Candidates among crystals of four elements for a wanted mean nearest-neighbour distance

I looked for a mean nearest-neighbour distance of 2.870 Å, within 0.030 Å, among 10 crystals of four elements. Each candidate was calculated in turn, using PBEsol in GPAW 26.7.0. For guidance I used the mean atomic mass, which is known for all of them:

```
candidate           mean atomic mass (u)
CsRbZrF6 (P-3m1)                    47.1
NbVSn2O8 (Immm)                     42.4
NaScCdHg (P4mm)                     95.2
LaTi2SbO6 (Cm)                      45.2
Cs2GaAuCl6 (Fm-3m)                  74.5
ZnCu2GeTe4 (I-4)                    96.9
Al4Ni3Cu2Pt (P3m1)                  60.6
Lu2GaInSe6 (P-6m2)                 100.8
Al3CoNiIr (P4mm)                    65.1
Rb2SI3Br3 (R3m)                     91.5
```

Earlier results for crystals of four elements show that those with a higher mean atomic mass mostly have a larger mean nearest-neighbour distance. I used that to pick the next candidate. The first candidate was Al4Ni3Cu2Pt. Its mean nearest-neighbour distance came out at 2.392 Å. That is too low, so I picked a crystal with a higher mean atomic mass: Rb2SI3Br3, at 91.5 u. It gave 2.854 Å. This one fits, so I stopped here.